Finding the pressure at which BaSe (rock salt) reaches a target band gap

The task is to bring the band gap of BaSe (rock salt) to 1.84 eV, within 0.02 eV, by changing the pressure. Each run is a PBE calculation in FLEUR. The atomic positions and cells had been relaxed with PBEsol before these runs. We can only run the calculation at 0, 1, 2 and 4 GPa. No other settings are available.

The first setting is 0 GPa. It gives 1.95 eV. The first run already sat at an end of the range and came out too high. So the search can only move in one direction. We try 2 GPa next. It gives 1.87 eV. We moved the right way but not far enough. At 4 GPa we get 1.79 eV. We end with the pair 2 GPa and 4 GPa. They are neighbours, and their results lie on either side of 1.84 eV. Neither is within the tolerance. The closer one is 2 GPa, at 1.87 eV. Along a straight line between the two results, the target would be reached at about 2.8 GPa.